The question is at which thickness of a film with (110) faces the density of states near the Fermi level of HfRu (CsCl type) reaches 0.641 states/eV per atom, within 0.005 states/eV per atom. I answer it with PBEsol calculations in GPAW. I can run the calculations at 6.8, 9.1, 11.3 and 13.6 Å and at no other settings.

The first run, at 13.6 Å, gives 0.538 states/eV per atom. A value below the target came from the very first run, which used an extreme setting. Only the settings on the opposite side are left, and 9.1 Å is tried next, giving 0.609 states/eV per atom. Since the last step goes the right way without getting there, I try 6.8 Å, further on, and get 0.644 states/eV per atom. This lies within the tolerance, so I stop the search.